### Determination of the pressure at which Ga2InAs3 (Imm2) attains a specified change in volume per atom

At what pressure does the change in volume per atom of Ga2InAs3 (Imm2) reach −0.9 %, within 0.1 %? Calculations with PET-OMat-S in UPET 0.3.1 are used to answer this. The available runs are limited to the settings 0.5, 1, 1.5 and 2 GPa.

The initial run is made at 2 GPa and gives −3.3 %.

The search began at the end of the range. That first value was too low. So the remaining settings all lie on one side. Next comes 1 GPa, which gives −1.7 %.

A linear estimate from the last two results places the target near 0.50 GPa. The closest setting that can be used is 0.5 GPa, which yields −0.9 %.

The result meets the target within the tolerance, and the search stops here, after three runs.